**Selecting from crystals of space group P3m1 that contain tellurium by minimum direct gap**

Which of 12 crystals of space group P3m1 that contain tellurium has a minimum direct gap of 0.52 eV, within 0.06 eV? The minimum direct gap is calculated with HSE06@PBE in GPAW 26.7.0, one candidate at a time. Structures were relaxed beforehand with r2SCAN+D3(BJ).

Already available for all candidates is the mean atomic mass:

| candidate | mean atomic mass (u) |
|---|---|
| Mo2TeSe2S | 85 |
| Al4TeSe2S | 53 |
| Bi5SbTe5Se4 | 141 |
| In4TeSe2S | 97 |
| GaInTe2 | 110 |
| Ga3InTe4 | 104 |
| Ga8Te4Se3S | 84 |
| Al4TeSeS2 | 47 |
| Bi5AsTe5Se4 | 138 |
| Mo2TeS3 | 69 |
| BiSbTe3 | 143 |
| Ga4TeSe2S | 75 |

Earlier results show a pattern for crystals of space group P3m1 that contain tellurium. Those with a higher mean atomic mass mostly have a smaller minimum direct gap, which guides the next pick. The search starts with Al4TeSe2S, which gives 2.03 eV. The result exceeds the target, so the search moves to a higher mean atomic mass: BiSbTe3 (143 u) yields 0.52 eV. The match to 0.52 eV identifies this crystal as the one sought. Two runs were made in all.